# Searching among crystals that contain magnesium for a chosen density

A density of 5.105 g/cm³, within 0.100 g/cm³, is the target. The 9 candidates are crystals that contain magnesium, and each is calculated individually with PBEsol in the unnamed plane-wave code. Each candidate's mean atomic mass is already available. The values are given below.

```
candidate       structure  mean atomic mass (u)
Mg5Cu2O7             C2/m                  25.8
MgInAsSe              R3m                  73.3
Mg14CoCuO16        P4/mmm                  22.5
MgZnHgTe3            C222                 112.2
MgCd5Se3S3           P3m1                  76.6
Mg6Se5S             P-62m                  47.7
MgAuSn             P6_3mc                 113.3
MgCuSn       half-Heusler                  68.9
MgCo6Si5Ge          P-6m2                  45.5
```

Earlier results for crystals that contain magnesium show that those with a higher mean atomic mass mostly have a higher density. This guides the choice of candidates.

Beginning with MgAuSn, the calculated density is 8.574 g/cm³. The result is above the target. The next candidate, Mg5Cu2O7, has a lower mean atomic mass of 25.8 u and gives 4.602 g/cm³. Line through the last two results: mean atomic mass ≈ 36.9 u. Nearest candidate left is MgCo6Si5Ge at 45.5 u. It gives 6.421 g/cm³. The search ended after three runs without a match. The results so far and the rule that guided the search place the wanted crystal at a mean atomic mass between 25.8 u and 45.5 u. None of the untried candidates has a mean atomic mass in that interval. The closest result was that of Mg5Cu2O7, at 4.602 g/cm³.